In4Ag2Sn (I4mm): finding the right biaxial strain in the (100) plane for a target mean nearest-neighbour distance

Goal for In4Ag2Sn (I4mm): find the biaxial strain in the (100) plane at which its mean nearest-neighbour distance reaches 3.009 Å, within 0.001 Å. We calculate this with PBEsol in VASP. The available settings are limited to 0, +0.8, +1.6 and +2.4 %, and the answer must be sought among these.

We started at 0 % and got 3.027 Å. Since the first run already used an extreme setting and its value was too high, the search can only move one way. +0.8 % is next and gives 3.017 Å. The linear estimate says about +1.44 %. We ran the nearest available setting, +1.6 %, and got 3.009 Å. That is within the tolerance, so the search stops here after three runs.